Which biaxial strain in the (0001) plane gives WMoSe3S (P3m1) a volume per atom of 18.47 Å³? The tolerance is 0.03 Å³. Runs with PBE+D3(BJ) in VASP settle this. Each run must use one of the settings -2.25, -1.5, -0.75 and 0 %.

A first calculation at 0 % yields 19.15 Å³. It is known that stretching a crystal usually gives it more volume. The value reached so far is too high. The next run therefore uses -1.5 %. Its result is 18.69 Å³. The last two runs define a straight line. It meets the target at about -2.22 %. At -2.25 %, the nearest setting, the value is 18.47 Å³. The result matches the target of 18.47 Å³ within the tolerance. The search stops after three runs.